Among 14 crystals of space group P3m1 that contain carbon, we look for one with a shear modulus of 108.18 GPa, within 4.00 GPa, calculating the shear modulus with SevenNet-l3i5 in SevenNet for one candidate at a time.

Each candidate's volume per atom is already available from earlier calculations, and we list these values here.

```
candidate,volume per atom (Å³)
ZrWC,14.59
GeSnPbC,22.80
NbVSi3C5,11.42
Hf3Nb3Al2C4,14.48
Hf2TiCN2,11.36
Ta3VCN3,10.55
Hf3Al2W3C4,14.02
Hf3W3Si2C4,13.37
ZrHfCO,12.75
HfWCN,11.12
TiWC,12.63
Si7PbC8,11.35
HfWC,14.16
K2Ge2CS,21.49
```

Earlier work on crystals of space group P3m1 that contain carbon shows that their volume per atom and shear modulus mostly move in opposite directions: a larger volume per atom tends to mean a lower shear modulus. This informs our choice.

Calculating Hf3W3Si2C4 first, we find a shear modulus of 74.33 GPa. Since the value is too low, the next candidate should have a smaller volume per atom. We chose Ta3VCN3, with 10.55 Å³, and found 144.44 GPa. Drawing a straight line through the last two points, we expect the target at a volume per atom of roughly 12.01 Å³. NbVSi3C5, at 11.42 Å³, is the nearest of those remaining and gives 67.00 GPa. A linear estimate from the two latest results points to a volume per atom around 10.96 Å³, and HfWCN (11.12 Å³) is the nearest candidate still left. It gives 104.97 GPa. This meets the target of 108.18 GPa within the tolerance, so the search ends with this crystal.